This section searches for the strain along [110] under uniaxial stress that brings the volume per atom of Ti2N (rutile) to 12.143 Å³, within 0.010 Å³. All runs use PBEsol in the unnamed code. For this question, the available settings are -1.5, -0.75, 0, +0.75 and +1.5 %, and we cannot compute any values in between.

At 0 %, our first run yields 12.030 Å³. So far the result is too low. We know that stretching a crystal usually gives it more volume. This points to +0.75 %, which yields 12.086 Å³. We fit a straight line to the last two runs and find the target at roughly +1.51 %. Running at +1.5 %, the nearest available setting, gives 12.144 Å³. The search stops here, with three runs in total, because this value matches 12.143 Å³ closely enough.